### Tuning the electron affinity of GeC (wurtzite) by thickness of a hydrogen-capped film with (10-10) faces

We determine the thickness of a hydrogen-capped film with (10-10) faces for which the electron affinity of GeC (wurtzite) comes to 1.758 eV, within 0.005 eV, by a sequence of calculations with PBE in the unnamed plane-wave code. At settings other than 8.4, 11.3, 14.1 and 16.9 Å, no runs could be done.

Starting at 14.1 Å, one obtains 1.836 eV. Being too high, the result calls for a change of setting whose direction is not yet known. The run at 16.9 Å gives 1.854 eV.

The last step went in the wrong direction. The next run is therefore at 11.3 Å, on the other side, and gives 1.802 eV. The direction was correct, the step too small. Continuing to 8.4 Å gives 1.759 eV. Since this value satisfies the tolerance, the search terminates after four runs.